Among 10 crystals of space group Amm2, we look for one whose maximum zone-centre phonon frequency without LO shift equals 387 cm⁻¹ within 20 cm⁻¹. MACE calculates the maximum zone-centre phonon frequency without LO shift at the MACE-MPA-0 level for one candidate at a time. For each candidate, the mean nearest-neighbour distance is known from earlier calculations and appears in the following table.

```
candidate   mean nearest-neighbour distance (Å)
TiWMoSi3                                   2.63
Zr2VCoH6                                   1.79
Ba2SrTi3O9                                 2.06
Ta3B2C                                     2.01
FeIrP                                      2.25
Au4SiGeSb4                                 2.63
SrCaZr2O6                                  2.13
Li2TaNbO6                                  1.92
KLaZr2O6                                   2.20
SrPbBi4O8                                  2.33
```

Earlier results for crystals of space group Amm2 show that a larger mean nearest-neighbour distance mostly goes with a lower maximum zone-centre phonon frequency without LO shift. This guides the choice of the next candidate.

We start with Ta3B2C, which gives 798 cm⁻¹. Too high. The next choice is FeIrP, with a larger mean nearest-neighbour distance of 2.25 Å, and it returns 409 cm⁻¹. The result exceeds the target. We move to a larger mean nearest-neighbour distance and take SrPbBi4O8 (2.33 Å), which yields 483 cm⁻¹. The value for SrPbBi4O8 goes the wrong way despite its mean nearest-neighbour distance. The rule of thumb has limits, and the search carries on. To bring the value down, we pick a crystal with a larger mean nearest-neighbour distance, TiWMoSi3 at 2.63 Å. It gives 378 cm⁻¹. This crystal satisfies the target of 387 cm⁻¹ within the tolerance, and the search closes after four runs.